### Matching an effective electron mass within crystals that contain aluminium

The goal is to find, among 13 crystals that contain aluminium, one with an effective electron mass of 0.224 mₑ ± 0.020 mₑ. Each candidate is calculated with WC in GPAW 26.7.0. The crystal structures were relaxed beforehand with PBE.

Earlier calculations give the following values of band gap for the candidates.

```
candidate	structure	band gap (eV)
AlGaBN3	C222_1	2.9
Sr2AlIn3S8	Pm	2.3
AlAgTe2	I-42d	0.9
AlGa2InP4	Cm	1.2
LaLuAl2O6	I-42m	3.8
AlGaBSb3	C222_1	0.5
LaAl2BiO6	I-42m	2.4
AlGaInP3	P3m1	0.9
Li2AlAgN2	Pmn2_1	0.3
AlN	wurtzite	4.0
Sc2AlGaO6	Cm	3.6
BaHfAl2O6	P4/mmm	2.0
HfAl2GeO6	P4/mmm	2.0
```

Earlier results for crystals that contain aluminium show that those with a larger band gap mostly have a larger effective electron mass. This guides the choice of the next candidate. We start with AlGaInP3. Its effective electron mass comes out as 0.106 mₑ. The value falls short. BaHfAl2O6, with a larger band gap of 2.0 eV, is tried next and gives 0.535 mₑ. Joining the last two results by a straight line gives a band gap of about 1.2 eV. AlGa2InP4, with 1.2 eV, is nearest among those left and yields 0.216 mₑ. AlGa2InP4 meets the target of 0.224 mₑ with 0.216 mₑ, after three runs.